**Screening crystals of space group P-4m2 by basal-plane lattice thermal conductivity at 300 K**

Which of these 11 crystals of space group P-4m2 has a basal-plane lattice thermal conductivity at 300 K of 20 W/(m K), to within 1 W/(m K)? We find out by calculating candidates one after another with r2SCAN in the unnamed code.

For reference, the known values of mean atomic mass are:

| candidate | mean atomic mass (u) |
|---|---|
| Zn3CdS4 | 54.6 |
| InCuSe2 | 84.1 |
| Al2GaInP4 | 45.3 |
| Cd2TeS | 96.1 |
| AlGaIn2Sb4 | 101.7 |
| ZnCdO2 | 52.4 |
| CdZnS2 | 60.5 |
| AlGaIn2As4 | 78.3 |
| InCuTe2 | 108.4 |
| Cd4Te3Se | 113.9 |
| Mg4Te3Se | 69.9 |

Earlier work on crystals of space group P-4m2 gives a useful rule of thumb: higher mean atomic mass, mostly lower basal-plane lattice thermal conductivity at 300 K. That is what steers the next pick.

First up is Zn3CdS4, with a basal-plane lattice thermal conductivity at 300 K of 14 W/(m K).

We fell short, so the next pick has a lower mean atomic mass. That is Al2GaInP4, with 45.3 u, giving 38 W/(m K).

The straight line through the two most recent results hits the target at about 52.3 u in mean atomic mass. Nearest remaining is ZnCdO2, at 52.4 u, giving 20 W/(m K).

So this is the one, and the search ends here.